### Looking through films that contain copper for a suitable band gap

Using the unnamed code with HSE06, the band gap is calculated for one candidate at a time, to find which of 10 films that contain copper has a value of 2.97 eV, within 0.06 eV. Earlier calculations give the mean nearest-neighbour distance for every candidate, as shown in the following table.

```
candidate          crystal structure    film  mean nearest-neighbour distance (Å)
Mg2InCuS4(100)                 I-42m   5.6 Å                                 2.38
Sr2ZnCu2S2O2(100)             I4/mmm   6.0 Å                                 2.24
CuGe2As3(010)                     Cc  17.8 Å                                 2.37
CaCu2S2(11-20)                 P-3m1   7.7 Å                                 2.40
CuWO4(010)                      P2/c  11.0 Å                                 1.84
Ba2CuP2O8(001)                  C2/m   6.6 Å                                 1.73
Ba2Cu2O3(100)                   C2/m   6.5 Å                                 1.97
AlCu2BS4(100)                    I-4   7.6 Å                                 2.03
AlCuO2(10-10)               P6_3/mmc   9.9 Å                                 1.85
Cu2GeSe2S(100)                Cmc2_1  11.5 Å                                 2.29
```

Among films that contain copper, the band gap has mostly been found to decrease as the mean nearest-neighbour distance becomes larger in earlier results, so this helped decide which candidate to try next.

The first calculation is for Cu2GeSe2S(100) and gives 1.50 eV.

Since the result is below the target, a crystal with a smaller mean nearest-neighbour distance is chosen next. This is Ba2Cu2O3(100), whose mean nearest-neighbour distance is 1.97 Å, and it gives 3.06 eV.

A linear estimate points to a mean nearest-neighbour distance of about 1.99 Å. Among the remaining crystals, AlCu2BS4(100) is closest (2.03 Å). For it, 2.09 eV is found.

Since no untried candidate has a mean nearest-neighbour distance between 1.97 Å and 2.03 Å, which is where the results and the search rule place the wanted crystal, the search ends without a result. Ba2Cu2O3(100) came closest, with 3.06 eV.